Which pressure brings the volume per atom of BP (wurtzite) to 10.66 Å³? We accept results within 0.05 Å³. Each run is done with Quantum ESPRESSO at the PBEsol level. Only the settings 0, 4, 8 and 16 GPa are available for runs.

At 0 GPa, the first calculation gives 11.55 Å³. So far the result is too high. From physics, pressure lowers the volume per atom. The next setting is chosen on the side this points to. 8 GPa gives 11.06 Å³. A straight line through the last two runs reaches the target at about 14.5 GPa. The nearest available setting is 16 GPa, which gives 10.65 Å³. The result falls within the tolerance. The search is done, with three runs in total.

This table gathers all runs described so far. Each row is one run, in order.

```
pressure (GPa),volume per atom (Å³)
0,11.55
8,11.06
16,10.65
```